### A wanted volume per atom among crystals that contain tantalum

For 13 crystals that contain tantalum, a volume per atom of 10.5 Å³ is sought, within 0.2 Å³. One candidate at a time is calculated, using mBEEF in VASP.

The mean atomic mass of each candidate is available beforehand. It is shown here.

\begin{tabular}{lrr}
\hline
candidate & structure & mean atomic mass (u) \\
\hline
TaNbW2 & Heusler & 160.4 \\
Ta2Ni & I4/mcm & 140.2 \\
TaPt & P4/nmm & 188.0 \\
LiTaO3 & R3c & 47.2 \\
BaCaTa2O6 & P4/mmm & 63.5 \\
TaW2Mo & Heusler & 161.1 \\
TaNbBi2O8 & P2 & 68.3 \\
ZrHf2TaN4 & P3m1 & 85.6 \\
Ta2Al3Ni & P6\_3/mmc & 83.6 \\
TaCrN & P4/nmm & 82.3 \\
Ta3Ru & Cmcm & 161.0 \\
TaGe & zinc blende & 126.8 \\
Ta4NiPt & I422 & 162.9 \\
\hline
\end{tabular}

For crystals that contain tantalum, earlier results indicate that mean atomic mass and volume per atom mostly rise together. The candidates are chosen with this in mind.

The first candidate is TaPt. Its volume per atom comes out as 16.1 Å³.

Too high a value is found. Next comes ZrHf2TaN4, whose mean atomic mass is lower, at 85.6 u. The result is 11.2 Å³.

The target is placed at a mean atomic mass of about 71.0 u by a straight line. The nearest candidate left is TaNbBi2O8, with 68.3 u. It gives 13.5 Å³.

The result for TaNbBi2O8 does not follow the rule of thumb. It is further from the target. More than the mean atomic mass must matter. The search continues. To lower the result, we chose LiTaO3, whose mean atomic mass is lower (47.2 u). This gives 10.4 Å³.

This crystal meets the requirement. The search is finished after four runs.